Biaxial strain in the (0001) plane as a means of setting the mean nearest-neighbour distance of MgCd2S3 (P3m1)

This study seeks the biaxial strain in the (0001) plane that brings the mean nearest-neighbour distance of MgCd2S3 (P3m1) to 2.5063 Å, within 0.0010 Å, by means of PBEsol calculations with VASP. Calculations could be carried out only at 0, +1.2, +2.4 and +3.6 %.

At 0 %, the first result is 2.4840 Å. The current value is too low. As stretching a crystal usually moves its atoms apart, the appropriate next setting is +2.4 %, for which the calculation returned 2.5006 Å. A linear estimate based on the last two runs places the target near +3.2 %. The closest available setting is +3.6 %, which yields 2.5061 Å. This value lies within the tolerance, and the search therefore ends after three runs.